### Selecting from point defects in crystals that contain germanium by maximum gap near the Fermi level

Among 14 point defects in crystals that contain germanium, we want one with a maximum gap near the Fermi level of 1.3 eV, give or take 0.1 eV. The calculations use PBEsol in the unnamed code and treat one candidate per run. For each candidate, the distance to the site's neighbours is already available from earlier calculations. The values are as follows.

```
candidate,crystal structure,defect,mean distance to neighbours (Å)
MgGeP2,I-42d,"Be-doped, cell of 40 atoms",2.2445
Si11Ge3,Cm,"P-doped, cell of 28 atoms",2.3380
K2Ag2SiGeO6,C2,"Hg-doped, cell of 36 atoms",2.2767
Si3GeO8,Cmmm,"N-doped, cell of 48 atoms",1.8389
SiGe3Sn2N8,Cm,"Ga-doped, cell of 28 atoms",2.0619
GeS2,I-42d,"Br-doped, cell of 48 atoms",2.4993
Hf3Ge3N8,Imm2,"O-doped, cell of 28 atoms",2.1265
GeC,P3m1,"B-doped, cell of 40 atoms",2.0068
SiGe3O8,C2,"B-doped, cell of 48 atoms",1.4646
Ca3GeS,Pnma,25% N,2.4411
GeSe,–,"12.5% Tl, sheet",3.0529
Sr3GeO5,P-43m,"Al-doped, cell of 36 atoms",1.7748
ZrHfSiGeO8,I-4,"Nb-doped, cell of 48 atoms",2.1701
Si2Ge3SnN8,R3m,"Al-doped, cell of 28 atoms",2.0113
```

Earlier results for point defects in crystals that contain germanium show that those with a larger distance to the site's neighbours mostly have a smaller maximum gap near the Fermi level. This guides which candidate to try next.

For the first candidate, Al-doped Si2Ge3SnN8, the calculation gives 2.0 eV. The result is above the target. We move to a crystal with a larger distance to the site's neighbours, Be-doped MgGeP2 at 2.2445 Å, and obtain 1.3 eV. This is the crystal the search was looking for.